Finding the strain along [001] under uniaxial stress that gives Si2GeO6 (C2) a chosen transverse strain

Which strain along [001] under uniaxial stress gives Si2GeO6 (C2) a transverse strain of 0.34 %, within 0.05 %? To find out, we calculate the transverse strain with PET-OMAD-S in UPET 0.3.1 at several settings. We can carry out runs at -2, -1, +1 and +2 % and at no other settings.

The search opens with a run at +2 %, which gives -0.37 %.

So far the value is too low. Physics gives a clear hint here: a crystal that is stretched in one direction usually shrinks across it. Following that hint, we move to -1 % and obtain 0.20 %.

The last two points, joined by a straight line, reach the target at about -1.7 %. At -2 %, the nearest setting, the result is 0.45 %.

The target of 0.34 % lies between the results for -2 % and -1 %, two neighbouring settings, but neither result is within the tolerance. The closer of the two is -2 %, with 0.45 %. A straight line between the two results reaches the target at about -1.6 %.